Which of 10 crystals with the rock-salt structure that contain selenium has an elastic constant C12 of 18.1 GPa, within 2.0 GPa? Candidates are calculated one at a time, using PBEsol in GPAW 26.7.0. The table lists the formation energy for each candidate. The values come from earlier calculations.

```
candidate  formation energy (eV/atom)
CaSe                            -2.04
PtSe                            -0.04
LaSe                            -2.03
CuSe                            -0.09
SrSe                            -2.07
YSe                             -1.87
LuSe                            -1.61
MgSe                            -1.26
ScSe                            -1.68
PdSe                            -0.22
```

Among crystals with the rock-salt structure that contain selenium, a higher formation energy mostly goes with a higher elastic constant C12. Earlier results show this. The choice of candidate follows it.

1. The search starts with PdSe. The result is 69.3 GPa.
2. The result exceeds the target. So the search moves to a lower formation energy, picking CaSe (-2.04 eV/atom). The result is 19.1 GPa.

CaSe gives 19.1 GPa. This meets the target, after two runs.